**Crystals of three elements: search by minimum direct gap**

The goal is a minimum direct gap of 1.945 eV, within 0.090 eV, among 10 crystals of three elements. We calculate candidates one by one with LDA in ABINIT. The crystal structures used here are relaxed beforehand with PBEsol.

The known mean atomic mass of every candidate appears in the following table.

| candidate | structure | mean atomic mass (u) |
|---|---|---|
| Mg2ZnO3 | P-3m1 | 27.0 |
| Na3NbS4 | P-43m | 36.3 |
| GaPO4 | P3_121 | 27.4 |
| CsSrBr3 | Pnma | 92.0 |
| AlPO4 | P3_121 | 20.3 |
| LiPN2 | I-42d | 16.5 |
| ScAuO2 | P6_3/mmc | 68.5 |
| ScTaO4 | Cmmm | 48.3 |
| TaNbO5 | Pmm2 | 50.6 |
| LiHO | R3m | 8.0 |

The choice of candidates follows earlier results for crystals of three elements, in which those with a higher mean atomic mass mostly show a smaller minimum direct gap.

We start with LiPN2, which gives 4.495 eV. Too high, so we pick ScAuO2, with a higher mean atomic mass of 68.5 u, and get 1.883 eV. The search therefore ends with this crystal as the one we are looking for.